**How the pressure was adjusted to set the lattice parameter a of BN (zinc blende)**

In this example we wanted to know at which pressure the lattice parameter a of BN (zinc blende) reached 3.5931 Å, within 0.0030 Å. We answered this with PBEsol calculations in VASP. We restricted ourselves to 0, 5, 10 and 20 GPa, because no calculations could be carried out at any other setting.

The first run, at 10 GPa, gave 3.5781 Å. At this point the value was too low. We knew that pressure usually shortens the lattice parameters, so we chose 5 GPa as the next setting, on the side that this pointed to. It gave 3.5926 Å. That result fell within the tolerance of the target, and we ended the search after two runs.